Searching crystals that contain carbon for a chosen volume per atom

The question was which of 10 crystals that contain carbon reaches a volume per atom of 5.80 Å³ within 0.20 Å³, and we answered it by calculating one candidate at a time with PBE in VASP 6.6.1. The mean atomic mass, already known for every candidate, is listed below.

| candidate | mean atomic mass (u) |
|---|---|
| HfTiC (R3m) | 79.5 |
| Nb7Co6B2C6 (P6/m) | 52.3 |
| NbVC2 (Imma) | 42.0 |
| Y3Ni13C2 (P6/mmm) | 58.5 |
| V2MnCr3C8 (Pmm2) | 29.2 |
| Cs2PtC2 (P-3m1) | 97.0 |
| Ti4WC5 (R-3m) | 43.5 |
| BC2N (Pmm2) | 12.2 |
| YC2 (P6/mmm) | 37.6 |
| Ta3Nb3C4N2 (Pm) | 74.8 |

In earlier results for crystals that contain carbon, the volume per atom was mostly larger where the mean atomic mass was higher. The search uses this as a guide. We started with V2MnCr3C8, which gives 9.48 Å³. Since the result is too high, we chose BC2N, whose mean atomic mass is lower at 12.2 u, and obtained 5.93 Å³. The target, 5.80 Å³, is thus matched within the tolerance, and the search ends with this crystal after two runs.